Which of 8 crystals of space group R-3m has a maximum zone-centre phonon frequency without LO shift of 599 cm⁻¹, within 20 cm⁻¹? The maximum zone-centre phonon frequency without LO shift is calculated for one candidate at a time, with PBEsol in the unnamed code. From earlier calculations, we already have the volume per atom for each candidate:

| candidate | volume per atom (Å³) |
|---|---|
| La2Mg17 | 24.3 |
| VSnO2 | 13.3 |
| TiCu | 13.8 |
| YHfN2 | 12.6 |
| TaSiB2 | 11.0 |
| Au3Pt2 | 16.1 |
| Ta2BP | 13.9 |
| Zr2CN | 12.3 |

A rule from earlier results applies to crystals of space group R-3m. Those with a larger volume per atom mostly have a lower maximum zone-centre phonon frequency without LO shift. So the volume per atom guides the choice.

First up: TiCu, with a maximum zone-centre phonon frequency without LO shift of 251 cm⁻¹. This falls short. A smaller volume per atom should help, so TaSiB2 is tried. Its volume per atom is 11.0 Å³, its result 602 cm⁻¹. It meets the tolerance. This crystal is the answer, found after two runs.